**The biaxial strain in the (0001) plane at which Mo2Se3S (P3m1) reaches the wanted minimum direct gap**

Our aim was to tune the biaxial strain in the (0001) plane until the minimum direct gap of Mo2Se3S (P3m1) came within 0.030 eV of 0.861 eV. All runs were done in Elk 10.4.9 with LDA. For the crystal structures we relied on a previous relaxation done with r2SCAN+D3(BJ). The runs were limited to -3, -1.5, 0, +1.5 and +3 %, so no other settings were available to us.

The first run, at -1.5 %, gives 1.291 eV. Since this is too high and we do not yet know which way the value changes, we also ran 0 %, which gives 1.126 eV. A linear estimate based on the last two runs gives about +2.4 %. We ran +3 %, as close to that as possible, and obtained 0.855 eV. This meets the target of 0.861 eV within the tolerance, which ends the search.